Search over the biaxial strain in the (0001) plane for CaPb2I6 (P3m1), target minimum direct gap 2.270 eV, tolerance 0.004 eV. Method PBE+D3(BJ), program GPAW. Only the following settings are open for runs: -0.75, 0, +0.75 and +1.5 %.

Run 1, at 0 %, gives 2.325 eV.

Too high. One run does not show which way to go, so a second run at +1.5 %: 2.272 eV.

That meets the target 2.270 eV within tolerance. Search stopped after two runs.